**ZrO2 (I4_1/amd): thickness of a film with (001) faces required for a target electron affinity**

At what thickness of a film with (001) faces does the electron affinity of ZrO2 (I4_1/amd) come to 2.39 eV, within 0.03 eV? This is settled by calculations with SCAN in VASP. The geometries come from an earlier relaxation with PBEsol. Runs could be performed at 5.3, 8, 10.7 and 13.3 Å and at no other settings.

At 5.3 Å, the first run yields 2.04 eV. The first run, at the extreme end of the available settings, gives a value below the target, so only the settings on one side remain. The next is 8 Å, which gives 2.40 eV. With this value inside the tolerance, no further runs are needed.